### Determination of the strain along [001] under uniaxial stress at which W (bcc) attains a specified density

A value of the strain along [001] under uniaxial stress is sought for which W (bcc) has a density of 19.345 g/cm³, within 0.010 g/cm³. The density is calculated with EAM using LAMMPS. Calculations are available only at the settings -3, -2, -1 and 0 %.

Starting at 0 %, the calculation yields 19.260 g/cm³.

So far the value is too low. It is known that stretching a crystal usually lowers its density, and the search is therefore moved to -2 %, where 19.432 g/cm³ results.

The last two runs, joined by a straight line, put the target at roughly -1.0 %. The run is made at -1 %, the nearest available setting, and gives 19.345 g/cm³.

The target of 19.345 g/cm³ is thus reached within the tolerance, and the search ends here.